### Locating a prescribed elastic constant C11 within crystals of the Cu3Au type

This section searches 11 crystals of the Cu3Au type for an elastic constant C11 of 167.67 GPa, with a tolerance of 6.00 GPa. The calculations use PBE in CP2K and proceed candidate by candidate.

For each candidate, the mean nearest-neighbour distance is already known from previous calculations. The table below shows these values.

\begin{tabular}{lr}
\hline
candidate & mean nearest-neighbour distance (Å) \\
\hline
Mn3Sb & 2.70 \\
ZrAl3 & 2.90 \\
NbZn3 & 2.79 \\
CdPt3 & 2.86 \\
TiPd3 & 2.78 \\
NbRh3 & 2.76 \\
GaPt3 & 2.79 \\
ScZr3 & 3.20 \\
ZnPt3 & 2.78 \\
Ti3Hg & 2.93 \\
Ti3Zn & 2.85 \\
\hline
\end{tabular}

Among crystals of the Cu3Au type, a larger mean nearest-neighbour distance has in earlier results mostly gone together with a lower elastic constant C11. The search draws on this tendency. We begin with NbZn3, which gives 191.98 GPa. The next candidate, CdPt3, has a larger mean nearest-neighbour distance of 2.86 Å, since the last result was too high. It gives 238.57 GPa. Contrary to the rule of thumb, CdPt3 takes the result further from the target. Other factors besides the mean nearest-neighbour distance must play a part. We go on. Since the value is too high, the next candidate should have a larger mean nearest-neighbour distance. For Ti3Hg (2.93 Å), the result is 162.58 GPa. The result falls within the tolerance around the target. This crystal is therefore the one looked for, found after three runs.